Which biaxial strain in the (001) plane brings the strain normal to the plane of Ti4Ni3PtSi4 (Pm) to −0.9 %, give or take 0.2 %? The answer comes from r2SCAN calculations in the unnamed plane-wave code. Results are available for -2.4, -1.2, +1.2 and +2.4 %, and nowhere in between.

A first calculation at −2.4 % yields 1.7 %. The value so far is too high. Since a crystal that is stretched in a plane usually gets thinner across it, the next run uses +1.2 %, which gives −0.8 %. This is within the tolerance, so the search ends here.